Reaching a set band gap in Ga5As3N2 (C2) by changing the biaxial strain in the (100) plane

Target: a band gap of 0.362 eV for Ga5As3N2 (C2), with a tolerance of 0.010 eV. We vary the biaxial strain in the (100) plane and calculate each case with PBEsol in VASP. Any run has to use one of -3, -2, -1 and 0 %. Settings in between are not available.

The first calculation is at 0 %, and it gives 0.173 eV. The first run used a setting at the end of the range. Its result was too low. Only settings on one side remain. The next run uses -2 %. It gives 0.365 eV. That lands within the tolerance around the target 0.362 eV, and we stop. If we interpolate, the exact value 0.362 eV falls at roughly -1.97 %.